For SrSi2 (I4_1/amd), find the share of Sr replaced by Ca that gives a mean nearest-neighbour distance of 2.5742 Å, to within 0.0030 Å. You compute each setting with r2SCAN in VASP 6.6.1. You can run the calculation only at 0, 25, 50, 75 and 100 %.

Run one uses 50 % and returns 2.5862 Å.

This lies too high. To learn which way the value moves, a second run at 25 % follows, giving 2.6002 Å.

From a linear estimate, the target lies at about 71 %. You run the nearest setting, 75 %, which gives 2.5731 Å.

That meets the target within the tolerance. The search ends here, after three runs.